Which of 15 crystals of space group R-3m has a quasiparticle mass enhancement of 3.83, within 0.07? The quasiparticle mass enhancement is calculated for one candidate at a time with PBEsol+DMFT in w2dynamics. Before these calculations, the structures were relaxed with a different method, r2SCAN. DMFT describes the paramagnet at 600 K.

The candidates and their maximum lasting d-shell moment, as found in earlier calculations, are as follows.

```
candidate,max. lasting moment of a d shell (μB)
CoNiO2,0.5
CrB3,0.1
Hf2Al3Rh,0.0
Ta3Mo2,0.0
Ti2Co3Pt3,0.5
Zr2Mo2C3N,0.2
ScTiN2,0.1
PdRuO2,0.4
Ti2AlC,0.0
ZrFe6Ge4,1.6
Zr3Mo2,0.1
TiNbC2,0.1
Co4CuPt3O8,0.0
Ni2PtSi4,0.0
ZrNbC2,0.1
```

For crystals of space group R-3m, earlier results suggest that the quasiparticle mass enhancement is mostly larger where the maximum lasting d-shell moment is larger. The choice of candidates follows this trend.

Starting with PdRuO2, the quasiparticle mass enhancement comes out at 1.50.

That is too low, so a crystal with a larger maximum lasting d-shell moment comes next: ZrFe6Ge4, whose maximum lasting d-shell moment is 1.6 μB. It gives 3.84.

This is the crystal the search was looking for, found after two runs.